**Locating a wanted band gap among crystals that contain zinc**

One candidate at a time, mBJ calculations in VASP give the band gap of 13 crystals that contain zinc, with the aim of reaching 3.6 eV within 0.2 eV. The crystal structures had been relaxed with PBEsol before these calculations. The candidates are listed below together with their known mean atomic masses.

```
candidate           mean atomic mass (u)
ZnSnSe2 (Pm)                          86
Mg3ZnSiGeO8 (P3m1)                    26
Mg3ZnSe2S2 (P3m1)                     45
ZnBe3O4 (Amm2)                        20
Mg5ZnSe6 (Cmmm)                       55
Mg3ZnO4 (P3m1)                        25
Mg5Zn2O7 (R-3m)                       26
ZnCu2SiTe4 (I-4)                      91
Mg3ZnGe2O8 (P-3m1)                    29
Zn2TeSe (R3m)                         84
Zn3SeS2 (P3m1)                        57
ZnSnP2 (I-42d)                        62
HfZnCdSnO6 (R3)                       57
```

Since earlier results for crystals that contain zinc show that those with a higher mean atomic mass mostly have a smaller band gap, the mean atomic mass of each candidate offered a guide to where its band gap would lie. Starting with Zn2TeSe, the calculation gives 1.9 eV. The result is too low. Turning to a lower mean atomic mass, the next candidate is Zn3SeS2 (57 u), which gives 3.1 eV. According to a straight line through the last two results, a mean atomic mass of about 46 u should meet the target. The closest of the remaining crystals is Mg3ZnSe2S2, with 45 u, which gives 3.6 eV. This matches the target of 3.6 eV, so the search stops with this crystal.